Screening crystals of three elements for a given density

Among 15 crystals of three elements, which has a density of 5.55 g/cm³, within 0.10 g/cm³? To find out, we calculated the density of one candidate at a time with PBE+D3 in SIESTA. We list below the mean atomic mass of all candidates, which is known beforehand.

| candidate | structure | mean atomic mass (u) |
|---|---|---|
| LiAgF2 | R-3m | 38 |
| LiH2N | Fddd | 6 |
| ZnGa2Te4 | I-4 | 102 |
| Ga3InN4 | P-43m | 48 |
| Rb4Cl3F | Pm-3m | 58 |
| Mg3ZnSe4 | Cm | 57 |
| Ga2SbAs | P-4m2 | 84 |
| AlInP2 | R3m | 51 |
| Al2AsP | Pmn2_1 | 40 |
| BaClF | P4/nmm | 64 |
| BaBrF | P4/nmm | 79 |
| MgSiP2 | I-42d | 29 |
| Rb4ClF3 | Pm-3m | 54 |
| CaSb2O6 | P-31m | 42 |
| Rb2PbO3 | Cmcm | 71 |

In earlier results for crystals of three elements, the mean atomic mass and the density mostly rise together, so that a higher mean atomic mass goes with a higher density. We use this to pick candidates. We started with BaBrF, which gives 5.23 g/cm³. Too low a value calls for a higher mean atomic mass. The next candidate is Ga2SbAs, at 84 u, and it gives 5.20 g/cm³. The result for Ga2SbAs moved away from the target, against the rule of thumb, so the mean atomic mass is not all that matters here. The search continues nonetheless. Since the result is too low, we moved to a higher mean atomic mass and calculated ZnGa2Te4 (102 u), obtaining 5.60 g/cm³. With this result, the crystal is identified after three runs.